## Pressure as a control on the lattice parameter a of Sr2HfSnO6 (C2/m)

The task was to find the pressure that brought the lattice parameter a of Sr2HfSnO6 (C2/m) to 9.860 Å, within 0.010 Å. Calculations were done with MACE-MPA-0 in MACE 0.3.16. Only the settings 0, 4, 8 and 12 GPa were accessible to the calculations.

The search began at 0 GPa, with a result of 10.021 Å. The value was too high. Since pressure usually shortens the lattice parameters, the next run used 4 GPa, which gave 9.936 Å. A straight line through the last two runs reached the target at about 7.6 GPa. The nearest available setting was 8 GPa, which gave 9.861 Å. The value was within the tolerance, which ended the search.